Which of 13 point defects in crystals that contain aluminium has a substitution energy of 7.563 eV, within 0.300 eV? We calculate the substitution energy with r2SCAN in the unnamed code, one candidate at a time.

From earlier calculations we already know the distance to the site's neighbours of every candidate, as the following table shows.

```
candidate	crystal structure	defect	mean distance to neighbours (Å)
Zn2AlCuTe4	I-42m	Pb-doped, cell of 40 atoms	2.979
AlRh	CsCl type	Co-doped, cell of 32 atoms	2.535
HfNbAlC	P-3m1	B-doped, cell of 32 atoms	2.273
Al3Ga4As5P2	R3m	Fe-doped, cell of 42 atoms	2.420
MnAl12	Im-3	Zn-doped, cell of 26 atoms	2.756
Al4Ga2P3N3	P3m1	In-doped, cell of 48 atoms	2.418
Y3AlN4	R-3m	C-doped, cell of 32 atoms	2.444
Ba3Al3Ga2	P6_3/mmc	La-doped, cell of 32 atoms	3.538
MgAlInO4	R3m	Ge-doped, cell of 28 atoms	1.905
Al3Rh2Ru	P4/mmm	Zn-doped, cell of 24 atoms	2.589
Y2Al3SiSn	Cm	Sb-doped, cell of 28 atoms	2.980
AlNi	R-3m	Pd-doped, +1.6% biaxial strain in the (0001) plane, cell of 32 atoms	2.687
AlAgO2	P6_3/mmc	As-doped, cell of 32 atoms	2.073
```

Among point defects in crystals that contain aluminium, a larger distance to the site's neighbours has mostly gone with a lower substitution energy in earlier results. This guides which candidate to try next.

Starting with La-doped Ba3Al3Ga2, we obtain -0.585 eV. Because the last result is too low, the next choice is As-doped AlAgO2, a crystal with a smaller distance to the site's neighbours (2.073 Å). It gives 7.574 eV. This matches the target of 7.563 eV within the tolerance, so this crystal is the one we were looking for, found after two runs.